The aim was to identify the biaxial strain in the (110) plane at which Zn4CdS5 (I-4m2) has a band gap of 1.90 eV, within 0.01 eV. To this end, PBE calculations were carried out with SIESTA. The search is limited to the values 0, +1, +2 and +3 %, at which calculations can be performed.

At +1 %, a value of 1.82 eV was obtained. The first result is below the target, so a second point at 0 % was calculated to find the direction of change. A value of 1.90 eV was obtained. With this value, the target is reproduced within the tolerance, and the search was terminated.